Among 8 crystals that contain magnesium, a crystal with a formation energy of -1.360 eV/atom, within 0.090 eV/atom, is sought. Each formation energy comes from a PW91 calculation in VASP, done one candidate after another. The mean atomic mass of each candidate is already known and is listed below.

| candidate | structure | mean atomic mass (u) |
|---|---|---|
| MgAu2 | cubic Laves | 139.41 |
| CaMg3F8 | Pm-3m | 22.08 |
| Mg2Zn4Se5S | P3m1 | 61.42 |
| MgO | rock salt | 20.15 |
| MgZnSnO4 | Imma | 38.91 |
| Mg2ScNbO6 | P4/mmm | 28.25 |
| Mg2SeS | F-43m | 39.91 |
| LiMgPt4 | P-6 | 135.26 |

Guiding the choice here is a trend from earlier results for crystals that contain magnesium, in which a higher mean atomic mass mostly comes with a higher formation energy. First, MgZnSnO4 is calculated, giving -1.915 eV/atom. Mg2Zn4Se5S follows, as its mean atomic mass of 61.42 u is higher and the last result was too low. The result is -0.909 eV/atom. The last two results, joined by a straight line, suggest a mean atomic mass near 51.33 u. Next is Mg2SeS (39.91 u), the closest remaining, with -1.372 eV/atom. With the target of -1.360 eV/atom met within the tolerance, this crystal is the one that was looked for.